The question is which of 10 crystals of space group P-3m1 that contain oxygen has an electronic permittivity of 3.844, within 0.090. I calculated the electronic permittivity for one candidate at a time, with PBE in VASP 6.6.1.

Earlier calculations give the minimum direct gap of each candidate. Here they are:

```
candidate   minimum direct gap (eV)
K3NaCr2O8                      2.91
BaSr2Ti3O9                     1.99
LaScAl2O6                      3.89
ScAlAg2O4                      2.21
Ba3CaNb2O9                     2.95
AlGaAg2O4                      2.08
CsAu3O2                        2.00
Sr2CaO3                        3.52
ScAl2InO6                      2.97
Ga2O3                          2.45
```

Among crystals of space group P-3m1 that contain oxygen, a larger minimum direct gap mostly goes with a lower electronic permittivity. That is what earlier results show. It guided my choice here.

ScAl2InO6 came first. Its electronic permittivity is 4.018.

That is too high. So the next candidate has a larger minimum direct gap: Sr2CaO3, at 3.52 eV. It gives 3.816.

This is the one. The search among the crystals stops here.